### MgZnCd2S4 (P3m1): adjusting the share of Cd replaced by Hg to match a given mean nearest-neighbour distance

We want the share of Cd replaced by Hg that brings the mean nearest-neighbour distance of MgZnCd2S4 (P3m1) to 2.431 Å, with a tolerance of 0.001 Å. To find it, we run calculations with PET-MAD-S 1.6 in UPET 0.3.1 at several settings. The available settings are limited to 0, 33.3, 50, 83.3 and 100 %.

At 50 %, the first calculation gives 2.437 Å. That is too high. From one run we cannot tell which way to go, so we try 0 % next. It gives 2.432 Å. We are within the tolerance now, and the search stops.